Finding the biaxial strain in the (110) plane that gives Y3InC (Pm-3m) a chosen density

We want the biaxial strain in the (110) plane at which Y3InC (Pm-3m) has a density of 5.311 g/cm³, within 0.020 g/cm³. To find it, runs are made with r2SCAN in GPAW 26.7.0. Only the settings -2.4, -1.2, 0, +1.2 and +2.4 % are available for calculation.

Starting at -1.2 %, we obtain 5.616 g/cm³. So far the result is too high. Given that stretching a crystal usually lowers its density, the setting on the side indicated is +1.2 %, and it yields 5.406 g/cm³. Drawing a straight line through the last two results, we expect the target at about +2.3 %. The nearest setting we can use is +2.4 %. It gives 5.305 g/cm³. This is within the tolerance of the target, and the search is complete.

The following table summarises each run in turn, in the order in which the calculations were done.

```
strain (%),density (g/cm³)
-1.2,5.616
1.2,5.406
2.4,5.305
```